Problem: find the thickness of a film with (110) faces at which the electron affinity of ZnTe (zinc blende) reaches 3.471 eV within 0.030 eV. The electron affinity is calculated with PBEsol in the unnamed plane-wave code. The set of permitted settings is restricted to 4.3, 8.6, 13 and 17.3 Å.

At 8.6 Å the calculation yields 3.331 eV. This is too low. A single run does not show the direction of change, so a second run is made at 13 Å, giving 3.479 eV. The result, 3.479 eV at 13 Å, lies within the tolerance. The search ends after two runs.